# Finding a crystal with a set mean nearest-neighbour distance among crystals of space group P-3m1

I search 8 crystals of space group P-3m1 for a mean nearest-neighbour distance of 2.1240 Å ± 0.0200 Å, calculating one candidate after another with PET-OMAD-S in UPET.

Each candidate's mean atomic mass is known in advance. The table gives it.

| candidate | mean atomic mass (u) |
|---|---|
| CaBe2P2 | 24.01 |
| CaLa2Hf | 124.10 |
| HfNbAlC | 77.60 |
| Hf2MoN3 | 82.49 |
| Ba2ZrTiSe6 | 88.76 |
| HfNbAlN3 | 56.73 |
| CsCu3S2 | 64.61 |
| Cd2SnS3 | 73.28 |

Earlier results for crystals of space group P-3m1 show that those with a higher mean atomic mass mostly have a larger mean nearest-neighbour distance. I use this to guide the choice.

1. The first candidate is CsCu3S2, and its mean nearest-neighbour distance comes out as 2.3794 Å.
2. That is too high, so I turn to a crystal with a lower mean atomic mass: HfNbAlN3, at 56.73 u. It gives 2.1248 Å.

HfNbAlN3 gives 2.1248 Å, close enough to 2.1240 Å. That took two runs in all.